Which of the crystals that contain palladium reaches a target Young's modulus

Which of 11 crystals that contain palladium has a Young's modulus of 22.56 GPa, within 5.00 GPa? We calculate the Young's modulus candidate by candidate with PET-OMat-S in UPET.

Before the search starts, we list the formation energy of each candidate from earlier calculations.

| candidate | formation energy (eV/atom) |
|---|---|
| NiPd2Pt2 (Cm) | -0.0335 |
| Ba2Pd4Sb3P (P4mm) | -0.7051 |
| FeCo2Pd (Pmmm) | 0.0526 |
| In6CoCu2Pd3 (P2/m) | -0.2451 |
| K2PdAs2 (Cmcm) | -0.4925 |
| PdRu4 (P-3m1) | 0.0180 |
| PdPtSi2 (P4/mmm) | -0.2512 |
| Fe3Cu4Pd3Pt2 (P2/m) | -0.0781 |
| Y2Pd2SiTe (R3m) | -0.9706 |
| PdAs2 (C2/c) | -0.2643 |
| NiPd3Pt2Si3 (Pm) | -0.6225 |

For crystals that contain palladium, earlier results link a higher formation energy with a higher Young's modulus in most cases. The next choice relies on this. For NiPd2Pt2, the first candidate, we obtain a Young's modulus of 152.81 GPa. Too high. Next comes K2PdAs2, with a lower formation energy of -0.4925 eV/atom. We obtain 27.10 GPa. With its value inside the tolerance around the target of 22.56 GPa, this crystal completes the search after two runs.